Required pressure for a target lattice parameter a in SrTi2SnSe6 (P4/mmm)

Task: find the pressure at which the lattice parameter a of SrTi2SnSe6 (P4/mmm) reaches 4.833 Å, within 0.006 Å. Calculations use PET-OMAD-S in UPET 0.3.1. Runs are possible at 0, 1.5, 3, 4.5 and 6 GPa only.

Run 1 at 0 GPa gives 4.930 Å.

The last result was too high. The next step follows because pressure usually shortens the lattice parameters. It is 3 GPa, which gives 4.863 Å.

The last two points, joined by a straight line, hit the target near 4.3 GPa. Next run: 4.5 GPa. Result: 4.833 Å.

The target was 4.833 Å. This result is within the tolerance, so the search stops.